Maximum zone-centre vibration frequency of AlGa3P4 (Amm2) as a function of share of Ga replaced by In

The share of Ga replaced by In is varied until the maximum zone-centre vibration frequency of AlGa3P4 (Amm2) equals 429.04 cm⁻¹ to within 2.00 cm⁻¹. Each run is a calculation with PET-OMAD-S in UPET 0.3.1. The set of admissible settings is restricted to 0, 33.3, 66.7 and 100 %.

Starting at 66.7 %, the value obtained is 409.79 cm⁻¹. As the value is too low and its dependence on the setting is not yet known, the next run is made at 33.3 %, with the result 420.49 cm⁻¹.

A linear estimate based on the last two results places the target near 7 %. The run is made at the closest available setting, 0 %, and yields 428.81 cm⁻¹. The deviation from 429.04 cm⁻¹ is within the tolerance. The search is therefore complete after three runs.

The table below lists each of the runs described above in the sequence in which they were carried out.

| share replaced (%) | max. vibration at Γ (cm⁻¹) |
|---|---|
| 66.7 | 409.79 |
| 33.3 | 420.49 |
| 0 | 428.81 |